Sought here is the strain along [010] under uniaxial stress that gives TaWCN (Cm) a volume per atom of 10.66 Å³ within 0.02 Å³. The values come from PBEsol in CP2K 2026.2. Runs are possible only at 0, +1.5, +3 and +4.5 %.

The search begins at 0 %, with a result of 10.45 Å³. It is known that stretching a crystal usually gives it more volume. With the current value too low, that points to +3 %, and the run there gives 10.63 Å³. Since the last step fell short, the next run goes further, to +4.5 %, and gives 10.71 Å³. Closest to the target of 10.66 Å³ is +3 %, at 10.63 Å³, but it still lies outside the tolerance, as does the other neighbouring setting. The two settings, +3 % and +4.5 %, bracket the target. A straight line between their results meets it at about +3.6 %.